Question: which biaxial strain in the (010) plane brings the strain normal to the plane of Ge2SeS (Pmn2_1) to -1.428 %, within 0.100 %? We use rev-vdW-DF2 calculations in VASP to find out. Only the settings -3, -1.5, +1.5 and +3 % can be used for the runs.

We start at -3 %. The result is 0.945 %. With -1.5 % we get 0.466 %. We chose this setting because the last value was too high and a crystal that is stretched in a plane usually gets thinner across it.

A straight line through the last two points crosses the target near +4.4 %. The closest setting we can run is +3 %. It gives -1.403 %. We are close enough to -1.428 % now, so we stop. In total we made three runs.